## Setting the effective hole mass of Ti3Bi4O12 (C2/m) by biaxial strain in the (001) plane

At what biaxial strain in the (001) plane does the effective hole mass of Ti3Bi4O12 (C2/m) reach 1.690 mₑ, within 0.006 mₑ? Calculations with LDA in CP2K 2026.2 answer this. The geometries come from an earlier relaxation with PBE. The available settings are -0.8, 0, +0.8 and +1.6 %. No others can be computed.

We start at 0 % and get 1.651 mₑ. That is too low. One run does not show which way to go, so we try +0.8 %. This gives 1.690 mₑ. This meets the target, 1.690 mₑ, within the tolerance. The search took two runs.